This search concerns MgZnGe2O6 (R3): which biaxial strain in the (0001) plane brings its density to 5.653 g/cm³, within 0.010 g/cm³? Each run is a calculation with PBEsol in VASP. The available settings are limited to -2, -1, 0, +1 and +2 %, and no runs can be made at other values.

A first run is made at 0 %. It gives 5.571 g/cm³.

The value obtained is too low. Physically, stretching a crystal usually lowers its density. The search accordingly proceeds to -2 %, with a result of 5.725 g/cm³.

By a linear estimate from the last two runs, the target lies near -1.1 %. The closest available setting, -1 %, gives 5.648 g/cm³.

This agrees with the target of 5.653 g/cm³ within the tolerance. The search stops.